Search among crystals that contain mercury for a crystal with a set mean nearest-neighbour distance

The question addressed is which of 9 crystals that contain mercury has a mean nearest-neighbour distance of 2.35 Å, within 0.01 Å. The mean nearest-neighbour distance is calculated one candidate at a time with PBE+D3(BJ) in GPAW 26.7.0. The table below lists the known mean atomic mass of each candidate.

```
candidate,structure,mean atomic mass (u)
Zn2HgSbP,P4mm,96.8
Ga2HgSe4,I-4,93.7
CdHgBr2Cl2,P2_1/m,90.6
Ga2HgTe4,I-4,121.5
In2Ag2HgS5,P3m1,80.6
Ga2HgS4,I-4,66.9
MgHgI4,P2_1/m,122.1
ZnHgI4,P-4m2,128.9
ZnCdHgS3,P3m1,79.1
```

For crystals that contain mercury, it is known from earlier results that a higher mean atomic mass mostly goes with a larger mean nearest-neighbour distance. Candidates are chosen with this in mind.

1. A first calculation was made for ZnCdHgS3, giving 2.43 Å.
2. Since the result was too high, Ga2HgS4 was chosen next for its lower mean atomic mass of 66.9 u. A value of 2.35 Å was obtained.

The result matches the target, 2.35 Å, and this crystal is accepted. The search is completed after two runs.